The question was at which biaxial strain in the (001) plane the volume per atom of ZrHfTi2O8 (Pm) reached 11.68 Å³, within 0.01 Å³. We answered it with PBE calculations in VASP 6.6.1. The answer had to come from runs at -1, 0, +1 and +2 %. Those were the only settings allowed.

At +1 %, the first run gave 11.87 Å³. Stretching a crystal usually gives it more volume. The value so far was too high, so this fixed the side to search. We ran -1 % and obtained 11.68 Å³. The result was close enough to the target of 11.68 Å³. The search ended after two runs.